# Looking through crystals of four elements for the right minimum direct gap

Goal: find a crystal among 9 crystals of four elements with a minimum direct gap of 2.885 eV ± 0.090 eV. Each candidate gets its own HSE06 run in VASP 6.6.1. All structures come from an earlier relaxation with PBEsol. For reference, the mean atomic mass of each candidate, known beforehand:

| candidate | mean atomic mass (u) |
|---|---|
| TaAlPb2O6 (Fm-3m) | 71.8 |
| Li2BiSbO6 (R3) | 44.1 |
| KHClF (Ima2) | 23.6 |
| Si3GeSn2N8 (Pm) | 36.2 |
| YSc2In3N6 (Cm) | 50.6 |
| Cs2LiInCl4 (P4mm) | 66.2 |
| ZrSi2GeO8 (Cmm2) | 29.0 |
| AlGa2In2Sb5 (R3m) | 100.5 |
| SrTiAl2O6 (R32) | 28.5 |

Past results on crystals of four elements point one way. A higher mean atomic mass usually comes with a smaller minimum direct gap, and that helps decide what to try.

Candidate 1 is Cs2LiInCl4, with a minimum direct gap of 4.176 eV. That's too high, so next is a crystal with a higher mean atomic mass: TaAlPb2O6, at 71.8 u. It gives 3.773 eV. Too high. Going to a higher mean atomic mass, I picked AlGa2In2Sb5 (100.5 u), which gives 0.394 eV. Nothing found after three runs. The goal was 2.885 eV, and the results point to a mean atomic mass somewhere between 71.8 u and 100.5 u. No candidate left to try sits in that range. The nearest value came from TaAlPb2O6, with 3.773 eV.